### Which of the crystals that contain lanthanum meets an elastic constant C11 target

The search covers 9 crystals that contain lanthanum. Sought: an elastic constant C11 of 137.13 GPa within 10.00 GPa, calculated with r2SCAN in the unnamed code, one candidate per run.

Earlier calculations give the following formation energy for the candidates.

| candidate | structure | formation energy (eV/atom) |
|---|---|---|
| LaS | rock salt | -2.46 |
| LaSc2S4Cl | P4/mmm | -2.22 |
| LaPt2 | cubic Laves | -1.16 |
| LaMgBN | P4/nmm | -0.77 |
| LaScIn2O6 | P-6m2 | -2.49 |
| La2MnNiO6 | R-3 | -2.84 |
| La3Te2S | I4/mmm | -1.99 |
| BaLaTi2O6 | Fm-3m | -3.47 |
| KLaZr2O6 | Fm-3m | -3.38 |

Guide for the search: in crystals that contain lanthanum, earlier results pair a higher formation energy mostly with a lower elastic constant C11. First run on La2MnNiO6: 278.56 GPa. Since the value is above the target, LaPt2 follows, with its higher formation energy of -1.16 eV/atom. It gives 223.76 GPa. The result is too high. The next candidate is LaMgBN, with a higher formation energy of -0.77 eV/atom. It gives 142.28 GPa. That matches the target within tolerance. The search ends with this crystal.